**Finding the biaxial strain in the (001) plane that gives SiGe (zinc blende) a chosen minimum direct gap**

The aim is a minimum direct gap of 2.22 eV for SiGe (zinc blende), within 0.01 eV, and the setting to vary is the biaxial strain in the (001) plane. Each run is an r2SCAN calculation in VASP. Runs are possible at -1.5, -1, -0.5 and 0 %, and at no other settings.

I begin at 0 %, which gives 2.13 eV.

My first run used a setting at one end of the range, and the value came out too low. That leaves settings on one side only, so I try -1 % next, which gives 2.22 eV. The result lies within the tolerance of the target, so I am done after two runs.